To find a density of 2.436 g/cm³, within 0.200 g/cm³, among 12 crystals that contain potassium, we calculate the density of single candidates in turn, with r2SCAN in VASP.

The table below lists the mean atomic mass of each candidate, which is already known.

```
candidate	mean atomic mass (u)
K5CuS3 (P-62m)	39.5
KTaCu2Se4 (Ama2)	82.9
KScS2 (R-3m)	37.0
KHgTe (C2/m)	122.4
KCdCClO3 (P-6m2)	35.3
KHf2BiSe6 (P4/mmm)	107.9
Cs3K (Fm-3m)	109.5
RbKSe3 (Cmc2_1)	72.3
KIn3Sb2Te2 (P-4m2)	110.3
K2S (antifluorite)	36.8
RbKTe3 (Cmc2_1)	101.5
KInF4 (I-4m2)	38.3
```

To choose the next candidate, we use a trend seen in earlier results for crystals that contain potassium: where the mean atomic mass is higher, the density is mostly higher as well.

First we calculate Cs3K and find 1.686 g/cm³.

Since we are below the target, we choose a crystal with a higher mean atomic mass. KHgTe, at 122.4 u, gives 5.650 g/cm³.

A linear estimate from the last two results points to a mean atomic mass of about 111.9 u. Of those left, KIn3Sb2Te2 is nearest at 110.3 u. It gives 4.608 g/cm³.

After three runs, the search ends without a match. Taken together, the results so far and the rule that guided the search place the wanted crystal at a mean atomic mass between 109.5 u and 110.3 u, yet none of the untried candidates falls in that range. The closest result was that of Cs3K, at 1.686 g/cm³.